For La2CuO4 (I4/mmm), the aim is a mean nearest-neighbour distance of 2.144 Å, within 0.001 Å. The strain along [001] under uniaxial stress is varied, and each setting is calculated with PET-MAD-S 1.6 in UPET. Calculations are available only at -1, 0, +1 and +2 %.

The first setting tried is 0 %. It gives 2.136 Å.

Because stretching a crystal usually moves its atoms apart, the search can respond to a value that is too low in a definite way. It continues with +1 %. That run gives 2.144 Å. This lies within the tolerance of the target, and the search ends.